The share of Se replaced by Te at which the band gap of Ge2SeS (Pmn2_1) attains 0.545 eV, within 0.020 eV, was located by means of rev-vdW-DF2 calculations in Quantum ESPRESSO. Runs are available at 0, 25, 50, 75 and 100 % and at no other settings.

The search started at 25 %, where the value obtained was 0.641 eV. The result lies above the target. To establish the trend, a second point was calculated at 75 %, giving 0.445 eV.

A straight line through the last two points reaches the target at about 49 %. The nearest available setting is 50 %, which gave 0.537 eV. With this value inside the tolerance, the search was concluded.